## Adjusting the biaxial strain in the (001) plane to reach a set strain normal to the plane in Y3Si6N11 (P4bm)

Using MACE-MPA-0 in MACE 0.3.16, we determined the biaxial strain in the (001) plane required for the strain normal to the plane of Y3Si6N11 (P4bm) to equal -0.43 % within 0.04 %. Runs are available at -1, -0.5, +0.5 and +1 % and at no other settings.

The search started at -0.5 %, where the value obtained was 0.21 %. The next setting, +1 %, was selected on physical grounds: the value so far was too high, and a crystal that is stretched in a plane usually gets thinner across it. This run gave -0.42 %. With this value inside the tolerance, the search was concluded.